The goal is an elastic constant C44 of 55.59 GPa, within 2.00 GPa. The candidates are 10 crystals of space group I422. We calculate them one after the other with MACE-MPA-0, using MACE. Earlier calculations give the mean nearest-neighbour distance of each candidate. The table lists them.

```
candidate,mean nearest-neighbour distance (Å)
Al4CuRu,2.554
Ta4NiRu,2.624
Zr4CoCu,2.733
In4CuAu,2.873
Al4CoPt,2.547
Zr4CoAu,2.796
Al4CuIr,2.575
In4NiAg,2.844
Zr4CoAg,2.795
CoAuPb4,2.979
```

Which candidate comes next? For crystals of space group I422, earlier results help. A larger mean nearest-neighbour distance there mostly means a lower elastic constant C44.

We start with In4CuAu. Its elastic constant C44 comes out as 9.11 GPa.

Too low. We move to a smaller mean nearest-neighbour distance and choose Al4CuRu, whose mean nearest-neighbour distance is 2.554 Å. The result is 60.70 GPa.

A straight line through the last two results reaches the target at a mean nearest-neighbour distance of about 2.586 Å. The nearest remaining candidate is Al4CuIr, with 2.575 Å. We get 55.35 GPa.

The search ends here, after three runs. This is the crystal we looked for.